# Setting the mean nearest-neighbour distance of Si3SnO8 (C2/m) by biaxial strain in the (100) plane

For Si3SnO8 (C2/m), which biaxial strain in the (100) plane gives a mean nearest-neighbour distance of 1.813 Å within 0.001 Å? Calculations with PBE in VASP answer this. The run grid is fixed at -0.5, 0, +0.5 and +1 %. Points between these settings cannot be run.

Start at 0 %. Result: 1.818 Å. The last result was too high. The next step follows because stretching a crystal usually moves its atoms apart. It is -0.5 %, which gives 1.813 Å. That meets the target of 1.813 Å within the tolerance. No further runs are needed.